Among 13 crystals of space group Cm, one with an effective hole mass of 0.783 mₑ, within 0.100 mₑ, is to be found. Candidates are calculated one by one with PBE in CP2K. The crystal structures used here had been relaxed beforehand with r2SCAN.

Earlier calculations give the band gap of each candidate, listed in the table below.

```
candidate,band gap (eV)
MgZnCdO3,0.8
Ti2SnPb3O9,2.2
NaLaZrHfO6,3.8
Ge4SnTe4Se,0.5
Al4In2SbAs3P2,0.8
Hf2Sn2S5O3,0.4
ZrSi2Ge4SnO16,2.0
Al2Ga3InP6,0.6
YSc2Al3N6,1.0
ZrHf2TiO8,2.9
AlGa3In2P6,0.6
Sc2HfGeO7,4.4
ZrSnPb2Se6,0.7
```

Earlier calculations on crystals of space group Cm show that the effective hole mass mostly increases with the band gap. This rule, which we apply only to crystals of space group Cm, guides the choice.

Starting with Sc2HfGeO7, we find an effective hole mass of 3.217 mₑ.

Too high. We therefore choose YSc2Al3N6, whose band gap is smaller (1.0 eV), and find 0.815 mₑ.

This crystal meets the requirement, and we stop here after two runs.